## Finding the biaxial strain in the (001) plane at which SiC (zinc blende) reaches a target density

For SiC (zinc blende), we look for the biaxial strain in the (001) plane that brings the density to 3.049 g/cm³, allowing a deviation of 0.006 g/cm³, and we do so by running PBE calculations in VASP 6.6.1. Here the choice is limited: a run can be performed at 0, +1, +2 and +3 %, and at no other setting.

The search opens with a run at 0 %, which gives 3.171 g/cm³. To correct a value that is too high, we use the fact that stretching a crystal usually lowers its density. It points to +2 % as the next setting, for which we find 3.090 g/cm³. A straight line through the last two runs reaches the target at about +3.0 %. The nearest available setting is +3 %, which gives 3.051 g/cm³. That falls within the tolerance, so no further runs are needed, and the search is complete after three runs.